## Setting the mean nearest-neighbour distance of ZrHfC2 (R-3m) by variation of biaxial strain in the (0001) plane

The question is at which biaxial strain in the (0001) plane the mean nearest-neighbour distance of ZrHfC2 (R-3m) reaches 2.34 Å, within 0.01 Å. Calculations with PBEsol in the unnamed code are used to answer it. The accessible settings are limited to -2, -1, 0, +1 and +2 %, and the answer is therefore confined to these values.

The initial run at 0 % returned 2.31 Å. The present result is too low, and because stretching a crystal usually moves its atoms apart, the appropriate side of the range is clear. The next run, at +1 %, returned 2.32 Å.

A straight line through the last two runs reaches the target at about +3.0 %. The nearest available setting, +2 %, gave 2.34 Å. This result falls within the accepted tolerance around the target of 2.34 Å. No further setting was tested.

The following table lists the runs in the order of their execution.

```
strain (%)  mean nearest-neighbour distance (Å)
0                                          2.31
1                                          2.32
2                                          2.34
```